For WSeS (P-6m2), we look for the biaxial strain in the (0001) plane at which the mean nearest-neighbour distance equals 2.4622 Å to within 0.0008 Å. Each run uses PBE+D3(BJ) in GPAW 26.7.0. Calculations can be done at 0, +0.8, +1.6 and +2.4 % only, which sets the resolution of the answer.

The first run, at +2.4 %, gives 2.4770 Å. The value so far is too high. Since stretching a crystal usually moves its atoms apart, the next run moves to +0.8 %. It gives 2.4667 Å. The straight line through the last two results meets the target at roughly +0.10 %. Running at the nearest setting, 0 %, gives 2.4617 Å. This is within the tolerance, so the search stops here.